The question is which of 8 crystals of three elements has a mean nearest-neighbour distance of 2.5389 Å, to within 0.0300 Å. We answer it with optB88-vdW calculations in VASP 6.6.1, one candidate at a time.

The table below lists the mean atomic mass of each candidate, which is known beforehand.

| candidate | mean atomic mass (u) |
|---|---|
| GeSb2Te4 (R-3m) | 118.1 |
| Ni4Si3Ge (Pm) | 49.0 |
| AgNO2 (Imm2) | 38.5 |
| Hf2CN (R-3m) | 95.7 |
| Sn2TeSe (R-3m) | 111.0 |
| Y3TlC (Pm-3m) | 96.6 |
| Al2W5Mo (P-4m2) | 133.6 |
| Ga2TeSe (P-3m1) | 86.5 |

The choice follows a trend from earlier results for crystals of three elements: those with a higher mean atomic mass mostly show a larger mean nearest-neighbour distance.

The search begins with GeSb2Te4, which yields 3.0296 Å. The value exceeds the target, and we choose Ga2TeSe, whose mean atomic mass is lower at 86.5 u. It gives 2.5334 Å. This crystal is the one sought, and the search ends.